The maximum atomic spin moment of crystals that contain tin: a targeted search

The question addressed here is which of 12 crystals that contain tin reaches a maximum atomic spin moment of 4.25 μB, allowing a deviation of 0.20 μB. Candidates were calculated singly with PBE+U in VASP 6.6.1.

The following table lists the volume per atom of each candidate, taken from earlier calculations.

| candidate | structure | volume per atom (Å³) |
|---|---|---|
| Eu3Au4Sn4 | I-43m | 28.7 |
| LiEuSn | P6_3mc | 27.8 |
| CaNi2SnO6 | Amm2 | 11.1 |
| SrMnSnO4 | P2_12_12_1 | 16.5 |
| SrEuSn3 | Pnna | 34.8 |
| Ni2Sn3O8 | C2 | 12.5 |
| LiV2SnF9 | C2/c | 14.0 |
| Ni3SnO6 | R3 | 10.5 |
| Eu3Ga3Sn4 | I-43d | 27.3 |
| CsNiSnF7 | Cmcm | 15.5 |
| KFeSnO4 | Pnma | 20.5 |
| GdIn2Ru4Sn4 | I-42m | 21.8 |

The selection is guided by earlier results for crystals that contain tin: in these, a larger volume per atom mostly goes with a larger maximum atomic spin moment.

Starting with LiEuSn, the result is 6.76 μB. The next candidate is KFeSnO4, selected for its smaller volume per atom of 20.5 Å³, since the previous value was too high. Its result is 4.21 μB. Since the value is within the tolerance, this crystal is identified as the one sought, and no further candidates need to be examined.